## Finding the share of Bi replaced by Sb that gives YBi (rock salt) a chosen lattice parameter a

Let me now determine at which share of Bi replaced by Sb the lattice parameter a of YBi (rock salt) equals 6.236 Å to within 0.006 Å. I calculate it with PBE, running the unnamed code. Keep in mind that the only settings I am able to compute are 0, 25, 50, 75 and 100 %.

I begin at 100 %, which gives 6.203 Å. My first run used a setting at one end of the range, and the value came out too low. That leaves settings on one side only, so I try 50 % next, which gives 6.267 Å.

Drawing a straight line through the last two results, I expect the target near 74 %. I take the closest available setting, 75 %, and get 6.235 Å. That is within the tolerance, so I stop here.